## A wanted minimum direct gap for Li2O (antifluorite), reached by changing the biaxial strain in the (110) plane

This search looks for the biaxial strain in the (110) plane that gives Li2O (antifluorite) a minimum direct gap of 4.98 eV, within 0.03 eV. All runs use PBEsol in VASP 6.6.1. The choice is limited to 0, +1.2, +2.4 and +3.6 %. Runs at other settings are not possible.

The search starts at +3.6 %, which gives 4.80 eV. An extreme setting was used for the first run. The value it gave was too low. The search can only move one way from there. +1.2 % came next. It gave 5.16 eV. By a straight line through the last two results, the target lies near +2.4 %. +2.4 % is the closest setting available. It yields 4.98 eV. This lies within the tolerance. The search ends.